### Choosing among crystals that contain molybdenum to match a set Debye temperature

This page records a search among 12 crystals that contain molybdenum for a Debye temperature of 335 K, with a tolerance of 10 K. Each candidate is calculated in turn with PET-OMAD-S in UPET 0.3.1. We already have the volumes per atom of all the candidates from earlier work:

<table>
<tr><th>candidate</th><th>structure</th><th>volume per atom (Å³)</th></tr>
<tr><td>Ta3Mo3C4N2</td><td>P2</td><td>10.514</td></tr>
<tr><td>HfTaMoC3</td><td>Imm2</td><td>11.057</td></tr>
<tr><td>W2MoSi6</td><td>C222</td><td>13.284</td></tr>
<tr><td>TiMo</td><td>CsCl type</td><td>15.276</td></tr>
<tr><td>NiMo3</td><td>Cu3Au type</td><td>14.019</td></tr>
<tr><td>ZrMoCN</td><td>R3m</td><td>11.022</td></tr>
<tr><td>TaMo2</td><td>Fmmm</td><td>16.018</td></tr>
<tr><td>VMo3</td><td>Fm-3m</td><td>14.703</td></tr>
<tr><td>Mo6SiGe</td><td>Pm-3</td><td>14.551</td></tr>
<tr><td>BaSrWMoO8</td><td>I-4</td><td>15.446</td></tr>
<tr><td>HfVMoC2</td><td>R3m</td><td>11.777</td></tr>
<tr><td>TiMo5N6</td><td>C2/m</td><td>9.726</td></tr>
</table>

In earlier work on crystals that contain molybdenum, the Debye temperature has generally been lower where the volume per atom is larger, so we pick candidates with that in mind.

A first calculation, for HfTaMoC3, yields a Debye temperature of 488 K.

Too high, then, so we look for a larger volume per atom and pick W2MoSi6 (13.284 Å³). The result is 547 K.

Against the rule of thumb, W2MoSi6 ends up further from the target. The volume per atom is therefore only part of the picture, and the search continues. Since the value is too high, a crystal with a larger volume per atom comes next. That is TaMo2, at 16.018 Å³, and it yields 327 K.

This is the crystal in question, found after three runs.